The search concerns Ba2ZrTiO6 (P4mm): which biaxial strain in the (001) plane gives a volume per atom of 13.415 Å³, within 0.030 Å³? It is carried out with PET-OMAD-S in UPET 0.3.1. No settings other than -2, -1, 0, +1 and +2 % are available for runs.

First, 0 % is tried, giving 13.726 Å³. The value so far is too high. Since stretching a crystal usually gives it more volume, −2 % was run next. It gave 13.413 Å³. With this, the target of 13.415 Å³ is matched within the tolerance. The search ends here. By interpolation, the exact target of 13.415 Å³ corresponds to about −1.99 %.